## The strain along [100] under uniaxial stress at which Fe4Co5Ni (P4/mmm) reaches a target transverse strain

Target: a transverse strain of -1.3 % for Fe4Co5Ni (P4/mmm), within 0.1 %, reached by adjusting the strain along [100] under uniaxial stress. Method: PET-OMat-S, in UPET 0.3.1. The possible settings for a run are limited to -3, -1.5, +1.5 and +3 %, so the answer has to be found among these values.

At -3 %, the starting point, the calculation gives 1.3 %. Because a crystal that is stretched in one direction usually shrinks across it, a result that is too high tells us which side to search next. The protocol takes +1.5 % and obtains -0.7 %. A linear estimate from the last two points puts the target near +2.9 %, so the run is made at +3 %, the closest setting available, and gives -1.3 %. That is within the tolerance, and no further run is needed.